Calculations with GFN1-xTB in tblite are used to determine the biaxial strain in the (001) plane at which In6AsP5 (C222) attains a mean nearest-neighbour distance of 2.608 Å, to within 0.001 Å. The calculations, however, can be carried out only at the settings 0, +1, +2 and +3 %, and the answer must therefore be sought among these values.

We begin at 0 %, where the calculation gives 2.588 Å. It is known that stretching a crystal usually moves its atoms apart. With the current value too low, this fixes the side on which the search must continue, and the run with +1 % returned 2.594 Å. On a linear estimate based on the last two runs the target lies at roughly +3.3 %. Of the settings available, +3 % comes closest, and there the result is 2.608 Å. That is close enough to 2.608 Å, so no further run is needed.

Taken together, the runs form the sequence set out in the following table.

<table>
<tr><th>strain (%)</th><th>mean nearest-neighbour distance (Å)</th></tr>
<tr><td>0</td><td>2.588</td></tr>
<tr><td>1</td><td>2.594</td></tr>
<tr><td>3</td><td>2.608</td></tr>
</table>